**Films that contain oxygen screened for a target electron affinity**

Among 10 films that contain oxygen, which one has an electron affinity of 6.31 eV, within 0.10 eV? To answer this, we calculate the electron affinity with PBEsol in SIESTA, one candidate after another. The structures used here come from an earlier relaxation with PBE. The table below gives the band gap of each candidate, taken from earlier calculations.

| candidate | crystal structure | film | band gap (eV) |
|---|---|---|---|
| ZnAlInO4(11-20) | R3m | 6.6 Å | 1.73 |
| MgZrO3(11-20) | R3c | 5.3 Å | 4.26 |
| Sr2ZnWO6(010) | P2_1/c | 8.5 Å | 2.15 |
| TaNbO5(100) | Pmn2_1 | 3.9 Å | 2.62 |
| TiSiO4(100) | Cmmm | 12.6 Å | 1.28 |
| KBrO3(11-20) | R3m | 18.1 Å | 3.96 |
| SrHfO3(100) | I4/mcm | 8.7 Å | 3.67 |
| MgTiO3(11-20) | R-3 | 10.2 Å | 2.84 |
| MgScGaO4(11-20) | R3m | 5.0 Å | 3.03 |
| AlGaO3(100) | C2/m | 17.7 Å | 2.86 |

Earlier results suggest a rule that holds for films that contain oxygen. Where the band gap is larger, the electron affinity is mostly smaller. We follow this rule in choosing candidates.

First, KBrO3(11-20) is calculated. Its electron affinity is 2.37 eV.

The value is too low. A smaller band gap is called for, so TiSiO4(100) comes next (1.28 eV). The result is 6.28 eV.

The result matches the target of 6.31 eV. This crystal is the one sought.